At which pressure does the density of SnPbO3 (cubic perovskite) come to 9.087 g/cm³, within 0.020 g/cm³? This is found out here by a series of calculations with PBE, carried out in GPAW 26.7.0. It should be kept in mind that runs are possible at 0, 3, 6 and 9 GPa and at no other settings.

The search is started at 0 GPa, where 8.912 g/cm³ is obtained.

So far the result is too low. It is known that pressure raises the density. Accordingly, 6 GPa is tried next, and 9.247 g/cm³ is obtained.

A linear estimate from the last two runs puts the target at about 3.1 GPa. Since the nearest setting that can be used is 3 GPa, the next run is made there. It gives 9.085 g/cm³.

The result is close enough to the target, 9.087 g/cm³, and no further runs are needed. In total, three runs were made.

For reference, every run made so far is given below, in order.

```
pressure (GPa)  density (g/cm³)
0                         8.912
6                         9.247
3                         9.085
```